The task is to find the strain along [010] under uniaxial stress at which the minimum direct gap of AlBN2 (Cm) reaches 3.022 eV, within 0.010 eV. We answer this with PBE calculations in CP2K 2026.2. The crystal structures had been relaxed with PBEsol before these calculations. The available settings are 0, +1.5, +3 and +4.5 %. Nothing in between can be computed.

The first run, at 0 %, gives 2.905 eV. The first run, at the outermost setting, gave a value that is too low. With that, the search can only move in one direction. Next comes +3 %, with a result of 3.028 eV. That is close enough to 3.022 eV, and the search ends after two runs. Between the runs, an interpolation puts exactly 3.022 eV at roughly +2.85 %.